This search uses r2SCAN in the unnamed plane-wave code to find out at which biaxial strain in the (001) plane the density of AlCo (CsCl type) comes to 6.408 g/cm³, within 0.010 g/cm³. Runs can be done only at -1.6, -0.8, 0, +0.8 and +1.6 %, and at no other settings.

First up is 0 %, giving 6.342 g/cm³. The value so far is too low. Since stretching a crystal usually lowers its density, the next run uses −0.8 %, which gives 6.404 g/cm³. That is within tolerance of the target, so the search stops here after two runs.